Which of 8 crystals of four elements has a formation energy of -1.778 eV/atom within 0.060 eV/atom? To answer this, candidates were calculated one after another using PBEsol as implemented in VASP 6.6.1. The table below gives the volume per atom of each candidate, taken from earlier calculations.

```
candidate            volume per atom (Å³)
ZrHfSnS6 (P3m1)                     20.89
Al2Ga2SbAs3 (P-4m2)                 24.35
VCoPb2O6 (Pmm2)                     13.23
Fe2Cu2Te3S (C2)                     21.15
Mg3HgSeS3 (Pm)                      24.04
HfTiMo2O8 (P2/m)                    11.33
Mg3Zn2CdTe6 (P31m)                  31.65
PtSn3SeS7 (R3m)                     22.99
```

Previous results for crystals of four elements show a general tendency for the formation energy to be higher when the volume per atom is larger, and candidates were chosen with this in mind.

1. For Fe2Cu2Te3S, taken first, the result is 0.010 eV/atom.
2. As the result exceeds the target, we turned to HfTiMo2O8, whose volume per atom is smaller (11.33 Å³). The calculated value is -2.571 eV/atom.
3. The last two results, connected by a straight line, point to a volume per atom of around 14.35 Å³. Of those remaining, VCoPb2O6 lies nearest at 13.23 Å³ and yields -1.533 eV/atom.

Although the rule guiding the search, combined with the results of three runs, indicates that the desired crystal should have a volume per atom of between 11.33 Å³ and 13.23 Å³, none of the candidates still to be tried lies in that range, and the search therefore ends here. The value closest to the target of -1.778 eV/atom was -1.533 eV/atom, for VCoPb2O6.